## ZnTe (zinc blende): finding the right biaxial strain in the (001) plane for a target band gap

What biaxial strain in the (001) plane puts the band gap of ZnTe (zinc blende) at 1.09 eV? Within 0.01 eV is good enough. We try settings one by one with PBE in Elk 10.4.9. The choices are -1.2, 0, +1.2 and +2.4 %. Those are the only settings we can run.

We start at 0 %. That gives 1.07 eV. That's too low. One run doesn't tell us which way to go. So we try −1.2 % next. It gives 1.09 eV. That is within the tolerance. We stop here.